**Screening crystals that contain cadmium for a target minimum direct gap**

This section reports on a search among 9 crystals that contain cadmium for one with a minimum direct gap of 3.6 eV, with a tolerance of 0.1 eV. Each candidate is calculated in turn with GLLB-SC in GPAW. All calculations start from structures that had previously been relaxed with PBE. The known values of mean atomic mass for the candidates are collected in the table below.

| candidate | mean atomic mass (u) |
|---|---|
| ZnCdPt2F12 (P-1) | 50 |
| BaCdSbF (P4/nmm) | 98 |
| BeCd2Se2S (Imm2) | 71 |
| Mg3CdTe4 (P-43m) | 87 |
| Cd4SeS3 (Cm) | 78 |
| Cd3TeSeS (Imm2) | 96 |
| ZnCd3Se2S2 (Pm) | 78 |
| MgCd2O3 (P-3m1) | 50 |
| Zn3CdF8 (Pm-3m) | 38 |

Within crystals that contain cadmium, earlier results suggest that the minimum direct gap is mostly smaller where the mean atomic mass is higher. The candidates are chosen with this in mind.

The search started from BeCd2Se2S, for which the calculated minimum direct gap is 2.1 eV. Because the result is too low, a candidate with a lower mean atomic mass followed, namely ZnCdPt2F12 with 50 u. The calculated value is 3.6 eV. This crystal is therefore the one sought, and the search is concluded after two runs.